## Tuning the minimum direct gap of CaZnTeSe (R3m) by pressure

For CaZnTeSe (R3m), the minimum direct gap depends on the pressure. Using PBEsol in Quantum ESPRESSO, we search for the pressure that gives 1.35 eV, within 0.01 eV. Consider only 0, 1.5, 3 and 6 GPa, since runs at any other setting are not possible here.

At 6 GPa, the calculation yields 1.45 eV. The first value is too high, and it was obtained at an end of the range. Only one direction is left. Setting 1.5 GPa gives 1.30 eV. Drawing a straight line through the last two results puts the target near 3.0 GPa. The closest setting available is 3 GPa. It gives 1.35 eV. Since this agrees with the target 1.35 eV within the tolerance, the search stops here.